The task is to find the thickness of a film with (10-10) faces at which AlN (wurtzite) has an electron affinity of 2.91 eV, within 0.01 eV. The runs use PBE+D3 in CP2K 2026.2. Structures: relaxed first with PBEsol, a separate method. The set of possible settings is fixed. It consists of 5.4, 8.1, 10.8 and 13.5 Å.

The search begins at 10.8 Å, with a result of 2.97 eV. The result exceeds the target. To find the direction, a second run is made at 13.5 Å. Result: 2.91 eV. The target was 2.91 eV. This result is within the tolerance, so the search ends.